Which of these 12 crystals of space group P3m1 has a minimum direct gap of 2.50 eV, within 0.10 eV? I answered this with PBE calculations in SIESTA 5.4.2, one candidate after another. I used structures relaxed with PBEsol as input for these calculations.

Below are the candidates with their known mean atomic mass.

```
candidate,mean atomic mass (u)
GaAl3N4,25.8
ScAl4BN6,20.6
Sc2AlGaSb4,84.2
Ga3AlN4,36.5
HfSi4C5,35.1
Zn5CdTe5Se,96.4
Sc2Ga3BiN6,49.3
HfSi7C8,29.4
CuAgBrCl,71.7
Zn5CdTe5S,92.4
TiSiC2,25.0
LaScO3,46.4
```

For crystals of space group P3m1, earlier results suggest that the minimum direct gap is mostly smaller when the mean atomic mass is higher. I pick the next candidate with this in mind.

The first candidate is Zn5CdTe5Se, and its minimum direct gap comes out as 0.65 eV. Too low, so I move to a lower mean atomic mass and pick Sc2Ga3BiN6 (49.3 u). The result is 1.66 eV. To bring the value up I go to a lower mean atomic mass: HfSi7C8 at 29.4 u gives 1.27 eV. With HfSi7C8 the value went the wrong way, contrary to the rule of thumb. The mean atomic mass alone does not decide it, and I go on. To bring the value up I go to a lower mean atomic mass: ScAl4BN6 at 20.6 u gives 2.44 eV. This is the crystal I was looking for.